## Screening of crystals of space group Fd-3m for band gap on the k-point mesh

Among 12 crystals of space group Fd-3m, a crystal with a band gap on the k-point mesh of 1.33 eV within 0.09 eV is sought. The band gap on the k-point mesh is obtained for one candidate after another from PBE+U calculations in VASP. Zero stands for any gap under 0.1 eV.

Earlier calculations provide the formation energy for each candidate. These values are given in the following table.

| candidate | formation energy (eV/atom) |
|---|---|
| Mn2Zn2OF6 | -2.44 |
| Tm2Mn2O7 | -2.93 |
| NaGdTe2 | -1.52 |
| Mn2Au2OF6 | -1.88 |
| Ni2Pb2OF6 | -2.24 |
| Gd2Sn2O7 | -2.98 |
| Y2V2O7 | -3.25 |
| Mn2Hg2OF6 | -2.21 |
| Co2Os2O7 | -1.26 |
| Gd2Pt2O7 | -2.41 |
| Tm2V2O7 | -3.26 |
| Gd2Mn2O7 | -2.83 |

Previous results for crystals of space group Fd-3m suggest that a higher formation energy is mostly accompanied by a smaller band gap on the k-point mesh. The next candidate is chosen on this basis. The initial candidate is Gd2Sn2O7, which gives 2.63 eV. The result lies above the target, so Mn2Au2OF6 is taken next because of its higher formation energy of -1.88 eV/atom. It gives 0.00 eV. From a straight line through the previous two results, the target should lie at a formation energy of about -2.44 eV/atom. The nearest remaining crystal, Mn2Zn2OF6 at -2.44 eV/atom, gives 1.29 eV. This crystal matches the target of 1.33 eV within the tolerance. The search ends after three runs.